### Screening films with (010) faces by band gap

To find a band gap of 1.53 eV, within 0.06 eV, among 10 films with (010) faces, we evaluate the candidates one at a time with r2SCAN+D3(BJ)-ATM in the unnamed plane-wave code.

The table below collects the mean nearest-neighbour distance of every candidate, taken from earlier calculations.

| candidate | crystal structure | film | mean nearest-neighbour distance (Å) |
|---|---|---|---|
| Y2ScInN4(010) | C2/m | 8.4 Å | 2.2180 |
| Al2Cu(010) | Cmcm | 11.7 Å | 2.6175 |
| Nb2Se3(010) | P2_1/m | 6.9 Å | 2.4826 |
| Na2LiRh3O6(010) | C2/m | 9.4 Å | 2.0526 |
| Ga2O3(010) | Pbcn | 7.5 Å | 1.8951 |
| NbGaO4(010) | P2/c | 16.7 Å | 1.8942 |
| Ag2S3(010) | Fdd2 | 12.3 Å | 2.2314 |
| RuPSe(010) | P2_1/c | 8.9 Å | 2.3183 |
| Ta2O5(010) | Cmmm | 13.0 Å | 1.9251 |
| AlGa4InN6(010) | Cm | 4.9 Å | 1.8721 |

Earlier results for films with (010) faces show that those with a larger mean nearest-neighbour distance mostly have a smaller band gap, and this guides the choice of the next candidate.

1. The first candidate is RuPSe(010), and its band gap is 0.00 eV.
2. That is too low, so the next candidate has a smaller mean nearest-neighbour distance: Ta2O5(010), at 1.9251 Å. It gives 1.42 eV.
3. A straight line through the last two results puts the target at a mean nearest-neighbour distance of about 1.8946 Å. Of the candidates left, NbGaO4(010) comes nearest with 1.8942 Å, and it gives 3.36 eV.
4. The value lies above the target, and Ga2O3(010), with a larger mean nearest-neighbour distance of 1.8951 Å, comes next. The calculation yields 1.56 eV.

The search therefore ends with this crystal, after four runs.